In-plane stress of ZrRuP (P-62m) tuned by biaxial strain in the (11-20) plane

Task: find the biaxial strain in the (11-20) plane at which the in-plane stress of ZrRuP (P-62m) reached -1.648 GPa, within 0.400 GPa. Calculations were run with r2SCAN in VASP 6.6.1. Runs were possible only at -1, -0.5, +0.5 and +1 %.

First run at +0.5 %: 1.813 GPa.

Since the value was too high and more stretching needs more tensile stress, the setting was moved to -1 %. That run gave -3.807 GPa.

A straight line through the last two runs reached the target at about -0.42 %. The nearest available setting was -0.5 %, which gave -1.886 GPa.

This result was close enough to the target of -1.648 GPa, within the tolerance, and the search was finished.